Finding a match for a specified maximum zone-centre phonon frequency without LO shift among crystals that contain tellurium

The goal was to identify which of 11 crystals that contain tellurium has a maximum zone-centre phonon frequency without LO shift of 235.61 cm⁻¹ to within 20.00 cm⁻¹. For this purpose, the maximum zone-centre phonon frequency without LO shift was calculated with r2SCAN in VASP, one candidate after another. The following table gives, for each candidate, the mean nearest-neighbour distance known from earlier calculations.

```
candidate    structure  mean nearest-neighbour distance (Å)
Rb3TeF           Pm-3m                                2.992
TlBiTe2           R-3m                                3.234
La2TeS2          P-3m1                                2.959
TeO2            rutile                                2.155
GaSnTe2         P4/mmm                                3.069
Hg4TeSe2S         P3m1                                2.662
Cd4TeS3          P-4m2                                2.594
In3AuP2Te2       P-4m2                                2.635
Cd3SnTeSe3        P3m1                                2.726
KBiTe2            R-3m                                3.263
Ag2HgSiTe3S         Cm                                2.460
```

Earlier results for crystals that contain tellurium link a larger mean nearest-neighbour distance to a lower maximum zone-centre phonon frequency without LO shift in most cases, and this tendency served as a guide in choosing among them. The first candidate, Ag2HgSiTe3S, gives a maximum zone-centre phonon frequency without LO shift of 520.53 cm⁻¹. This is above the target, so we turned to a crystal with a larger mean nearest-neighbour distance, namely GaSnTe2 (3.069 Å), which gives 86.41 cm⁻¹. A straight line through the last two results puts the target at a mean nearest-neighbour distance of about 2.860 Å. Of those left, La2TeS2 comes nearest (2.959 Å), and it gives 248.98 cm⁻¹. This crystal is therefore the one sought, and the search ended after three runs.